The target is a static permittivity of 9.58, within 1.00. The candidates are 12 crystals that contain nitrogen. One candidate at a time is calculated with PBE in Quantum ESPRESSO. Each candidate has a band gap from earlier calculations. These values are collected in the table.

```
candidate          band gap (eV)
ScAlN2 (P-4m2)              2.18
NaNO2 (Imm2)                2.48
YScGaN3 (P3m1)              0.86
Ga3AlN4 (P3m1)              2.16
SiC2N4 (Pn-3m)              4.25
Li2ZrN2 (P-3m1)             1.72
H4NF (P6_3mc)               5.94
Al2GaN3 (Cmc2_1)            3.23
Sr2NCl (R-3m)               1.96
AlNO4 (I-4)                 5.71
BN (wurtzite)               5.22
MgSc2N2F2 (F-43m)           2.17
```

For crystals that contain nitrogen, the band gap and the static permittivity tend to move in opposite directions. A larger band gap usually means a lower static permittivity. The search uses this pattern.

For AlNO4, the first candidate, the static permittivity is 5.24. This is below the target. The next candidate should have a smaller band gap. The choice is BN (5.22 eV), which gives 6.89. The linear estimate from the last two results is a band gap of roughly 4.42 eV. SiC2N4, with 4.25 eV, is the closest of those left, and its result is 4.66. The result for SiC2N4 moved away from the target. This runs against the rule of thumb. So the band gap is not all that counts. The search goes on. A result that is too low calls for a smaller band gap. The candidate Al2GaN3 has 3.23 eV. It yields 9.41. This crystal is the one that was looked for.